## Reaching a target density in In6SbAs5 (P3m1) by varying the strain along [0001] under uniaxial stress

This study searches for the strain along [0001] under uniaxial stress that brings the density of In6SbAs5 (P3m1) to 5.735 g/cm³, to within 0.006 g/cm³, using PET-MAD-S 1.6+D3(BJ) calculations in UPET 0.3.1. Runs can be performed at -3, -2, -1 and 0 %, and at no settings in between.

The first run, at 0 %, gives 5.659 g/cm³. At this point the result is too low. It is known that stretching a crystal usually lowers its density. This points the search toward −2 %, where the value is 5.717 g/cm³.

A straight line through the last two runs reaches the target at about −2.6 %. The nearest available setting is −3 %, which gives 5.746 g/cm³. Both neighbouring settings, −3 % and −2 %, miss the tolerance, although the target of 5.735 g/cm³ lies between their results. The search therefore reports −3 % as the closest, with 5.746 g/cm³. Interpolating linearly between the two results gives an estimate of about −2.6 %.